We search 11 crystals that contain oxygen for a reflectance at 589 nm of 9.6 %. The tolerance is 0.4 %. Candidates are calculated one after the other with HSE06 in VASP. For each candidate, the band gap is known from earlier calculations. The values are as follows.

| candidate | structure | band gap (eV) |
|---|---|---|
| TiGeO4 | I-4 | 6.215 |
| Ba3PbO4 | Amm2 | 2.726 |
| CaTiO3 | cubic perovskite | 3.399 |
| MgO | rock salt | 6.564 |
| Mg5CdO6 | P-6m2 | 3.269 |
| Sr2ZrSnO6 | P4/mmm | 4.360 |
| Ba2BiSbO6 | R-3 | 2.885 |
| VCuO3 | R-3 | 1.693 |
| AlCuO2 | P6_3/mmc | 3.491 |
| SiSn6O8 | F-43m | 2.246 |
| AgNbO3 | P4mm | 2.831 |

For crystals that contain oxygen, band gap and reflectance at 589 nm mostly move in opposite directions in earlier results. A larger band gap therefore suggests a lower reflectance at 589 nm.

We start with Ba2BiSbO6. It gives 13.2 %.

Too high, so a crystal with a larger band gap is tried: AlCuO2, at 3.491 eV, which gives 12.2 %.

This is too high, so a crystal with a larger band gap is next: Sr2ZrSnO6, with 4.360 eV. It gives 9.8 %.

Sr2ZrSnO6 yields 9.8 %, which meets the target. The search ends here.